**Looking for the right estimated Vickers hardness among crystals that contain gallium**

Here the goal is an estimated Vickers hardness of 7.92 GPa, to within 0.50 GPa, and the candidates are 12 crystals that contain gallium. Using PBEsol in the unnamed plane-wave code, we calculate them one at a time. From previous calculations, the candidates have these values of formation energy:

```
candidate,formation energy (eV/atom)
Al2Ga3SbP4 (R3m),-0.37
Al3Ga3AsP5 (Cm),-0.47
Ga3In2AsN4 (P1),-0.19
Ga7BN8 (Pm),-0.60
Ga4Sb3As (P-43m),-0.15
AlGa3PN3 (Cm),-0.51
Al2Ga3InP6 (C2),-0.42
Ga4SbAsP2 (I-4),-0.29
GaInAsP (Pmm2),-0.26
Al6GaBP8 (F-43m),-0.44
AlGa5N6 (R3),-0.73
AlGa4Sb5 (R3m),-0.12
```

The choice is guided by a pattern seen earlier in crystals that contain gallium. Those whose formation energy is higher mostly have a lower estimated Vickers hardness. The search begins with Ga4Sb3As, giving 4.93 GPa. The result is below the target, so we turn to a crystal with a lower formation energy, namely GaInAsP (-0.26 eV/atom), which gives 5.50 GPa. Drawing a straight line through the last two points suggests a formation energy of roughly -0.73 eV/atom. The nearest remaining candidate is AlGa5N6 (-0.73 eV/atom), which gives 16.41 GPa. On a straight line through the last two results, the target falls at a formation energy of about -0.36 eV/atom. So we try Al2Ga3SbP4, the closest one left at -0.37 eV/atom, and get 6.09 GPa. The value lies below the target. A crystal with a lower formation energy should help, so Al6GaBP8 (-0.44 eV/atom) is next, giving 7.82 GPa. With this result, the search is over: this is the crystal we wanted, found after five runs.